Calculations with PBEsol in VASP 6.6.1 are used to determine the biaxial strain in the (10-10) plane at which the density of In2SbAs (R3m) equals 5.563 g/cm³, within 0.007 g/cm³. Calculations can be carried out at the following settings only: -1, -0.5, 0, +0.5 and +1 %.

The first run, at 0 %, gives 5.633 g/cm³. It is known that stretching a crystal usually lowers its density. With the current value too high, the setting is therefore moved to +1 %, and 5.566 g/cm³ is obtained. With 5.566 g/cm³ at +1 %, the result lies within the tolerance, and the search is ended after two runs.